The question here is at which share of S replaced by As the lattice parameter a of MgS (wurtzite) reaches 4.0398 Å, within 0.0020 Å. We answer it with r2SCAN calculations in VASP. Keep in mind that calculations can be run only at 0, 2.78, 4.17 and 6.25 %, so the answer has to be one of these settings.

We start at 6.25 % and obtain 4.0584 Å. Because the first run already sat at the end of the range and came out too high, every remaining setting lies on one side of it. We therefore continued with 2.78 % and obtained 4.0395 Å. With this result inside the tolerance, the search is complete. It took two runs in total.